# Pressure and the minimum direct gap of NaHO (Cmcm)

Calculations with PBE in Quantum ESPRESSO 7.5 show at which pressure the minimum direct gap of NaHO (Cmcm) comes to 3.21 eV, within 0.05 eV. The calculations can be done at 0, 1.5, 3 and 6 GPa only.

At 0 GPa, the first run yields 2.86 eV.

The search started from an extreme setting. That run gave a value that was too low. All remaining settings therefore lie on one side. The next choice was 1.5 GPa, which gave 3.08 eV.

The last two runs define a straight line. It meets the target near 2.4 GPa. The nearest setting we can use is 3 GPa, which gives 3.24 eV.

The result lies within the tolerance. No further runs are needed.